The task is to find a crystal with a mean nearest-neighbour distance of 2.562 Å, within 0.030 Å, among 9 crystals that contain silicon. The mean nearest-neighbour distance of each candidate is computed separately with PET-OMat-S in UPET. Each candidate's mean atomic mass, known in advance, is given below.

\begin{tabular}{lrr}
\hline
candidate & structure & mean atomic mass (u) \\
\hline
ZrTiMo2Si4 & Pmm2 & 55 \\
TaSiGe4Pb2 & P-42m & 114 \\
RuMo3Si8 & Cmmm & 51 \\
SiGe4 & Imma & 64 \\
NbV3Si4 & Pmmm & 45 \\
ZrSi5N8 & I-4 & 25 \\
Si3Sn & R3m & 51 \\
Si5C7 & P3m1 & 19 \\
Ti3SiGe4 & P-43m & 58 \\
\hline
\end{tabular}

Earlier results for crystals that contain silicon show that those with a higher mean atomic mass mostly have a larger mean nearest-neighbour distance. This guides the choice of the next candidate. A first calculation, for ZrSi5N8, yields a mean nearest-neighbour distance of 1.767 Å. The result is below target, so a higher mean atomic mass is called for. SiGe4 has 64 u and comes out at 2.459 Å. This is too low, so a crystal with a higher mean atomic mass is tried next: TaSiGe4Pb2, whose mean atomic mass is 114 u. It gives 2.543 Å. The condition is satisfied, and the search is complete after three runs.